For Ga (Cmce), we look for the thickness of a film with (010) faces that gives a work function of 4.508 eV, accepting a deviation of 0.020 eV. The runs are done with VASP 6.6.1 at the PBE level. The runs can only be carried out at the following settings: 3.9, 7.7, 11.6 and 15.5 Å.

We start at 7.7 Å and obtain 4.274 eV. The result lies below the target. Since one run gives no direction, we probe at 11.6 Å and get 4.366 eV. The last change helped but did not go far enough. Going on to 15.5 Å gives 4.505 eV. Since this value is within the tolerance, we stop here, after three runs.